For NbRu3O8 (Cmmm), we look for the strain along [100] under uniaxial stress at which the density comes to 6.500 g/cm³, allowing 0.005 g/cm³ either way. We use MACE-MPA-0 in MACE for each calculation. For this question, the runs are limited to -4.5, -3, -1.5 and 0 %. Other settings cannot be computed here.

Our first run is at -4.5 %. It gives 6.544 g/cm³. The value so far is too high. Since stretching a crystal usually lowers its density, the next run uses -3 %, and it gives 6.502 g/cm³. That is close enough to the target of 6.500 g/cm³, so the search stops here after two runs.